Selecting from crystals of space group Imm2 by formation energy

Among 13 crystals of space group Imm2, we look for one with a formation energy of −1.320 eV/atom within 0.060 eV/atom. LDA calculations in VASP 6.6.1 handle one candidate after the other.

The table below shows the volume per atom of each candidate, as found in earlier calculations.

| candidate | volume per atom (Å³) |
|---|---|
| AlIn2AsP2 | 23.92 |
| CoNiRuSi6 | 13.18 |
| Si5Ge | 20.15 |
| Hf4Ta3 | 19.20 |
| Cd3TeSeS | 28.03 |
| AlIn2SbAs2 | 27.74 |
| Zn3TeSeS | 22.35 |
| BaSrCuO3 | 15.17 |
| YScInN3 | 12.43 |
| ScAlGaN3 | 9.50 |
| Ga2In3Sb3As2 | 28.81 |
| Hg3TeSeS | 28.72 |
| Zn3Cd2Te4Se | 28.26 |

The search draws on a trend from earlier results: crystals of space group Imm2 with a larger volume per atom mostly have a higher formation energy.

We start with Zn3Cd2Te4Se, whose formation energy comes out as −0.401 eV/atom. To bring the value down, the next candidate is Hf4Ta3, with a smaller volume per atom of 19.20 Å³. It gives 0.181 eV/atom. The result for Hf4Ta3 moves away from the target, against the rule of thumb, so the volume per atom is not all that counts. Since the value is too high, we move to a smaller volume per atom and calculate ScAlGaN3 (9.50 Å³), which yields −1.360 eV/atom. This crystal meets the target, and the search ends.